## Tuning the Fermi velocity of HfTe2 (CdI2 type) by pressure

Using rVV10 in VASP, we looked for the pressure at which the Fermi velocity of HfTe2 (CdI2 type) comes to 4.33 ×10⁵ m/s, allowing a deviation of 0.02 ×10⁵ m/s. The available runs are restricted to 0, 0.5, 1 and 1.5 GPa, and intermediate settings were not computed.

We started at 0 GPa, which gives 3.85 ×10⁵ m/s.

With the first run at an extreme setting giving too low a value, there was only one way to go, and 1 GPa was run next, giving 4.16 ×10⁵ m/s.

By a linear estimate from the last two results the target lies near 1.55 GPa, so the next run was at 1.5 GPa, the closest available, giving 4.32 ×10⁵ m/s.

The target, 4.33 ×10⁵ m/s, is thus reached within the tolerance after three runs, and the search ends.